### Search among crystals with the cubic perovskite structure that contain oxygen by mean nearest-neighbour distance

Using SevenNet and SevenNet-0+D3(BJ), the mean nearest-neighbour distance of 8 crystals with the cubic perovskite structure that contain oxygen is calculated one candidate at a time until a value of 2.122 Å within 0.006 Å is found.

The table below lists the known mean atomic mass of each candidate.

```
candidate  mean atomic mass (u)
SrHfO3                     62.8
CaTiO3                     27.2
SrTiO3                     36.7
KTaO3                      53.6
SrZrO3                     45.4
BaZrO3                     55.3
BaSnO3                     60.8
BaTiO3                     46.6
```

The choice is guided by earlier results for crystals with the cubic perovskite structure that contain oxygen, in which a higher mean atomic mass mostly came with a larger mean nearest-neighbour distance.

1. A value of 2.261 Å is calculated for the first candidate, SrZrO3.
2. As the last value lies above the target, CaTiO3, with a lower mean atomic mass of 27.2 u, follows. It yields 2.092 Å.
3. A higher mean atomic mass is sought because the last value is too low. The candidate SrTiO3 (36.7 u) is taken and gives 2.121 Å.

This is the crystal that was looked for. The search is concluded after three runs.